Among 8 crystals of space group I4/mcm that contain oxygen, one is sought whose lattice parameter c equals 8.4191 Å within 0.0400 Å. The candidates are calculated one after the other with vdW-DF-cx in SIESTA 5.4.2.

The following table gives the mean atomic mass of all candidates, as known beforehand.

| candidate | mean atomic mass (u) |
|---|---|
| LaLuO3 | 72.38 |
| AlGaO3 | 28.94 |
| LuYO3 | 62.37 |
| LaAlO3 | 42.78 |
| YAlO3 | 32.78 |
| LuAlO3 | 49.99 |
| LuScO3 | 53.58 |
| AlInO3 | 37.96 |

Among crystals of space group I4/mcm that contain oxygen, a higher mean atomic mass has in earlier results mostly gone with a larger lattice parameter c, and the search is guided accordingly.

Starting with AlInO3, the calculated lattice parameter c is 7.2787 Å.

As the value falls short of the target, the next candidate should have a higher mean atomic mass. This is LaLuO3, at 72.38 u, which gives 8.4343 Å.

This lies within the tolerance, and the crystal is accordingly the one sought.